The question considered here is which of 11 films that contain arsenic reaches an electron affinity of 3.9 eV to within 0.1 eV. Calculations in VASP with HSE06 address it, candidate by candidate. Structural relaxation had been carried out beforehand with r2SCAN, and the resulting structures were used without further change.

For each candidate, the band gap has been determined in previous calculations, as summarised in the table below.

| candidate | crystal structure | film | band gap (eV) |
|---|---|---|---|
| TiRhAs(110) | half-Heusler | 8.2 Å | 0.6 |
| Al7As5N2(110) | – | 14 Å, N at the surface | 0.6 |
| BSi2As(110) | I-42d | 3.6 Å | 0.7 |
| GaAs(001) | Pa-3 | 10.4 Å | 1.2 |
| Ga2AgAsSe2(100) | I-4m2 | 8.0 Å | 0.4 |
| GaAlAs2(11-20) | R3m | 4.0 Å | 2.5 |
| GaInAs2(11-20) | R3m | 6.2 Å | 0.9 |
| Al5As3P2(11-20) | R3m | 4.0 Å | 2.8 |
| Al4SbAsP2(11-20) | R3m | 6.1 Å | 0.7 |
| GaIn2Sb2As(11-20) | P3m1 | 6.6 Å | 0.8 |
| ZnSnAs2(110) | I-42d | 10.3 Å | 0.9 |

As earlier results for films that contain arsenic show, those with a larger band gap mostly have a smaller electron affinity, and this relationship informs the order in which candidates are examined. Starting with Al5As3P2(11-20), the calculated electron affinity is 3.5 eV. This value is too low, so a crystal with a smaller band gap is considered next: GaAlAs2(11-20), whose band gap is 2.5 eV. It gives 3.4 eV. With GaAlAs2(11-20), the result diverged from the target in spite of the rule of thumb, which suggests that more than the band gap is involved. Since the result falls short of the target, the next candidate is chosen with a smaller band gap. This is GaAs(001), with a band gap of 1.2 eV, and its calculation yields 3.9 eV. With this result, the crystal sought has been found, the target of 3.9 eV having been met after three runs.